# A screen of single layers for a chosen effective hole mass

Among 8 single layers, we look for an effective hole mass of 0.555 mₑ, allowing a tolerance of 0.040 mₑ. The effective hole mass is computed with PBE in SIESTA, one candidate at a time. The band gap of each candidate is known from earlier calculations and is listed in the following table.

| candidate | band gap (eV) |
|---|---|
| Zr3HfS8 | 1.155 |
| PbBi2Te4 | 1.121 |
| GaSBr | 1.485 |
| PbI2 | 2.653 |
| MoTeSe | 1.226 |
| YCl3 | 4.994 |
| Sn4SeS7 | 1.317 |
| ScSbTeSe2 | 1.272 |

Earlier results for single layers show that those with a larger band gap mostly have a larger effective hole mass. This tendency guides the choice among the candidates.

A first calculation for YCl3 yields 3.073 mₑ. The result lies above the target. Moving to a smaller band gap, we calculate Zr3HfS8 (band gap 1.155 eV) and find 0.258 mₑ. A linear estimate from the last two results places the target near a band gap of 1.560 eV. The closest remaining candidate is GaSBr (1.485 eV), which yields 0.463 mₑ. The result lies below the target. Moving to a larger band gap, we calculate PbI2 (band gap 2.653 eV) and find 1.283 mₑ. The search ends here without a match for the target of 0.555 mₑ. The results obtained so far, read alongside the guiding rule, indicate that the wanted crystal should have a band gap between 1.485 eV and 2.653 eV. No candidate that remains untried has a band gap in this interval. Of the crystals computed, GaSBr came closest, with a value of 0.463 mₑ.